Which biaxial strain in the (001) plane gives Hf2Ge (I4/mcm) an in-plane stress of -7.6 GPa, within 0.7 GPa? Runs with PBE in CP2K settle it. Runs can be done only at -2.4, -1.2, +1.2 and +2.4 %.

Starting point: +1.2 %, giving 3.3 GPa.
So far the result is too high, and more stretching needs more tensile stress. The search therefore moves to -1.2 % and obtains -3.6 GPa.
A straight line through the last two runs reaches the target near -2.6 %. The nearest available setting is -2.4 %, which gives -7.2 GPa.
After three runs, the search ends at -2.4 % with -7.2 GPa, which meets the target of -7.6 GPa.